## Searching crystals that contain scandium for a target band gap

We look for a crystal with a band gap of 0.59 eV, give or take 0.08 eV, among 10 crystals that contain scandium. Each candidate is calculated in turn with PBE in FLEUR.

Below are the candidates together with their known mean atomic mass.

| candidate | structure | mean atomic mass (u) |
|---|---|---|
| ScGaO3 | P6_3/mmc | 32.54 |
| ScNbO4 | P-4m2 | 33.64 |
| Sc4GaN5 | I4/mmm | 31.96 |
| YSc2InN4 | I4/mmm | 43.71 |
| La3ScAg4 | Im-3m | 111.65 |
| YSc2AlN4 | I4/mmm | 32.73 |
| ScInCdC2 | P-4m2 | 59.24 |
| ScZn | CsCl type | 55.17 |
| ScTaMo4 | F-43m | 101.62 |
| ScAlGaInS6 | R3 | 44.88 |

In crystals that contain scandium, as earlier results show, the band gap mostly decreases as the mean atomic mass becomes higher. This served as our guide in the search.

The first candidate is ScZn, and its band gap comes out as 0.00 eV. Since the value is too low, the next choice is ScNbO4, with a lower mean atomic mass of 33.64 u. Its result is 1.91 eV. A straight-line estimate through the latest two results gives a mean atomic mass of about 48.52 u. Of the candidates not yet calculated, ScAlGaInS6 lies nearest, at 44.88 u, and yields 1.60 eV. After three runs, the search ends without a match. The results so far and the rule that guided the search both point to a wanted crystal with a mean atomic mass between 44.88 u and 55.17 u, but none of the candidates not yet tried falls in that range. The closest result was that of ScZn, at 0.00 eV.